The question was at which biaxial strain in the (111) plane the minimum direct gap of AlSb (zinc blende) reached 2.070 eV, within 0.040 eV. I answered it with calculations using HSE06 in VASP. I used structures that had been relaxed beforehand with r2SCAN. The set of settings open to calculation was -2, -1, 0, +1 and +2 %, and nothing else.

I started at -2 %, which gave 2.277 eV. The result from the first run, made at an end setting, was too high. Because no setting existed past that end, the search could only continue in one direction, and -1 % gave 2.257 eV. The last step had gone the right way but not far enough, so the next run was at 0 %, further on. It gave 2.188 eV. Drawing a straight line through the last two results put the target at roughly +1.7 %, so I ran the closest available setting, +2 %. It gave 1.758 eV. A straight line through the last two runs reached the target at about +0.5 %. The nearest available setting was +1 %, which gave 1.973 eV. The search ended without a match. 2.070 eV lay between the results for the neighbouring settings 0 % and +1 %, yet both missed it by more than the tolerance. I reported +1 %, which gave 1.973 eV, as the closest. Linear interpolation between the two put the target at roughly +0.5 %.